Question: at what share of Sn replaced by Ge does the volume per atom of HfSn3O8 (C2/m) reach 10.842 Å³, within 0.100 Å³? I answered this with SevenNet-l3i5 calculations in SevenNet. The setting can only take the values 0, 33.3, 66.7 and 100 %.

First run, at 66.7 %: 11.163 Å³.

That is too high, and one run does not show which direction helps, so I ran 100 % as well: 10.460 Å³. The search ends without a setting inside the tolerance. 10.842 Å³ lies between the results of the neighbouring settings 66.7 % and 100 %. Of the two, 66.7 % is closer, with 11.163 Å³. Drawing a straight line between both results gives about 82 % at the target.